This page records a search for the biaxial strain in the (0001) plane that brings the density of Ru6WMo (P-6m2) to 13.13 g/cm³ (tolerance 0.03 g/cm³), using PBEsol as implemented in the unnamed plane-wave code. The setting may take the values 0, +1, +2 and +3 % and no others.

Starting at +3 %, the calculation returns 12.79 g/cm³. The result up to this point is too low. Given that stretching a crystal usually lowers its density, the setting +2 % is taken next, and it gives 12.95 g/cm³. From a linear estimate based on the last two runs, about +0.9 % is expected to give the target. The calculation is therefore run at +1 % and returns 13.12 g/cm³. This value meets the target within the tolerance, and the search is therefore complete.